Control of the volume per atom of In5Sb2P3 (Cm) by way of the biaxial strain in the (001) plane

At which biaxial strain in the (001) plane does the volume per atom of In5Sb2P3 (Cm) reach 28.9 Å³, within 0.1 Å³? Calculations with r2SCAN+rVV10 in VASP are used to find out. Calculations are available only at 0, +1.2, +2.4 and +3.6 %.

Starting at +2.4 %, the calculation returns 29.6 Å³.

The value so far is too high. Since stretching a crystal usually gives it more volume, the next setting is 0 %. It gives 28.9 Å³. This meets the tolerance. The search is complete.